The task is to find the thickness of a film with (110) faces that brings the mean nearest-neighbour distance of AgPS3 (C2/m) to 2.1488 Å, within 0.0010 Å. Calculations with PBE in Quantum ESPRESSO 7.5 answer it. We restrict the search to 5.7, 11.3, 17 and 22.6 Å, since the setup allows runs at these settings only.

We start at 22.6 Å and get 2.1515 Å. At the outermost setting the first run gives a value that is too high. The remaining candidates all lie on one side, and the next run, with 17 Å, gives 2.1482 Å. That meets the tolerance, and the search for 2.1488 Å ends here.